We want to know the pressure for which the mean nearest-neighbour distance of In2Pd3PCl (R3m) comes to 2.425 Å within 0.001 Å. Calculations with PBEsol, carried out in VASP 6.6.1, will tell us. The calculations in this exercise can only be run at the following settings: 0, 2.5, 5 and 7.5 GPa.

At 7.5 GPa, where we start, the calculation gives 2.418 Å. Since the value is too low and pressure usually brings the atoms closer together, there is no need to test settings on the other side. The next run, at 2.5 GPa, produces 2.433 Å.

A straight line through the last two runs reaches the target at about 5.2 GPa. The nearest available setting is 5 GPa, and it gives 2.425 Å. The result is within the accepted tolerance, so we can stop.

Here are all the runs from this section, listed in the order they were carried out.

| pressure (GPa) | mean nearest-neighbour distance (Å) |
|---|---|
| 7.5 | 2.418 |
| 2.5 | 2.433 |
| 5 | 2.425 |